# Biaxial strain in the (001) plane as a control on the Fermi velocity of LiInTeO (Pmm2)

We ask at which biaxial strain in the (001) plane the Fermi velocity of LiInTeO (Pmm2) reaches 4.99 ×10⁵ m/s, within 0.04 ×10⁵ m/s, and answer this with calculations using r2SCAN in VASP. Before these calculations, the crystal structures had been relaxed with LDA. Only the settings -1.6, -0.8, 0, +0.8 and +1.6 % enter the calculations, so the answer must come from among them.

Starting at 0 %, we find 4.57 ×10⁵ m/s. We need a second point to find the direction, as the result is too low. At +0.8 %, the calculation yields 4.35 ×10⁵ m/s. Drawing a straight line through the two latest results puts the target near -1.53 %. At -1.6 %, the closest setting on offer, the result is 4.99 ×10⁵ m/s. This meets the target of 4.99 ×10⁵ m/s within the tolerance, so no further runs are needed.